# The maximum zone-centre phonon frequency without LO shift of crystals of three elements: a targeted search

This protocol describes a search through 13 crystals of three elements for a maximum zone-centre phonon frequency without LO shift of 176.1 cm⁻¹, within 20.0 cm⁻¹. The candidates are calculated one by one with MACE at the MACE-MPA-0 level.

Each candidate is listed below with its mean atomic mass, which is known in advance.

| candidate | structure | mean atomic mass (u) |
|---|---|---|
| SiAs2O7 | P6_3/m | 28.99 |
| Ga2CO | P-6m2 | 41.86 |
| Ta4GeC3 | P-43m | 104.06 |
| Si2Ge2Sn | Cm | 64.03 |
| GdZnTl | P6_3/mmc | 142.34 |
| Cr2AlCo | F-43m | 47.48 |
| Zn3CdS4 | P3m1 | 54.60 |
| Pd5PtC2 | C2 | 93.90 |
| Zr3W3C5 | Cm | 80.48 |
| NbAl6W2 | C222 | 69.16 |
| Ge5Sn4Pb | R3m | 104.52 |
| Lu2ZnS4 | spinel | 77.65 |
| FeCo5Pt6 | Cmmm | 126.75 |

Among crystals of three elements, a higher mean atomic mass mostly goes with a lower maximum zone-centre phonon frequency without LO shift, as earlier results show. We use this to choose which candidate to calculate.

We start with FeCo5Pt6 and obtain a maximum zone-centre phonon frequency without LO shift of 229.3 cm⁻¹.

Too high. The next candidate should have a higher mean atomic mass, so we take GdZnTl, whose mean atomic mass is 142.34 u. Result: 164.4 cm⁻¹.

That meets the target of 176.1 cm⁻¹, so the search stops with this crystal.